Which of 14 sheets that contain molybdenum has a minimum direct gap of 1.39 eV, within 0.03 eV? I calculate the minimum direct gap with PBEsol in VASP, one candidate at a time. Here is the mean nearest-neighbour distance of each candidate, as known from previous calculations.

```
candidate   mean nearest-neighbour distance (Å)
Mo2TeSe2S                                 2.484
W3MoSeS7                                  2.405
CdMoSeO6                                  1.810
W2MoSe3S3                                 2.434
W3MoO8                                    2.032
Mo2TeS3                                   2.441
W3MoTe2Se6                                2.552
Ta2MoS6                                   2.424
Mo2Te3Se                                  2.613
W2MoO6                                    2.029
W3MoS8                                    2.397
W3MoTe8                                   2.710
CrMoO6                                    1.700
Cu2MoS4                                   2.244
```

I choose the candidates using a trend from earlier results: among sheets that contain molybdenum, the minimum direct gap is mostly smaller where the mean nearest-neighbour distance is larger. I begin the search with W2MoSe3S3 and obtain 1.70 eV. I need a lower value, so I go to a crystal with a larger mean nearest-neighbour distance. For W3MoTe2Se6, with 2.552 Å, I get 1.40 eV. It matches the target of 1.39 eV within the tolerance, so this is the crystal I was looking for.